### The product of resistivity and mean free path of crystals of two elements and the search for a match

Among 10 crystals of two elements, we look for one with a product of resistivity and mean free path of 9.773 ×10⁻¹⁶ Ω m², within 0.500 ×10⁻¹⁶ Ω m². The product of resistivity and mean free path is calculated for one candidate at a time with PBEsol in FLEUR. The atomic positions and cell shapes come from an earlier relaxation with PBE, a different method from the one used for the values themselves. For each of the candidates, the Fermi velocity is known from previous calculations:

<table>
<tr><th>candidate</th><th>structure</th><th>mean Fermi velocity (×10⁵ m/s)</th></tr>
<tr><td>NbIr</td><td>P4/mmm</td><td>6.076</td></tr>
<tr><td>AlAg</td><td>WC type</td><td>9.978</td></tr>
<tr><td>LaS</td><td>rock salt</td><td>6.803</td></tr>
<tr><td>NbRh</td><td>P4/mmm</td><td>5.907</td></tr>
<tr><td>ZrH2</td><td>I4/mmm</td><td>4.170</td></tr>
<tr><td>AlRh</td><td>CsCl type</td><td>5.386</td></tr>
<tr><td>YS</td><td>rock salt</td><td>8.675</td></tr>
<tr><td>ScAl</td><td>CsCl type</td><td>4.553</td></tr>
<tr><td>NbMo</td><td>CsCl type</td><td>8.397</td></tr>
<tr><td>GaCo</td><td>CsCl type</td><td>2.487</td></tr>
</table>

Among crystals of two elements, a higher Fermi velocity has mostly gone together with a smaller product of resistivity and mean free path in earlier results, and the search makes use of this.

First in line is AlRh, with a result of 17.087 ×10⁻¹⁶ Ω m².

This is too high, so the next candidate should have a higher Fermi velocity: YS, with 8.675 ×10⁵ m/s. It gives 10.106 ×10⁻¹⁶ Ω m².

With this, the target of 9.773 ×10⁻¹⁶ Ω m² is met within the tolerance, and the search among the crystals is over.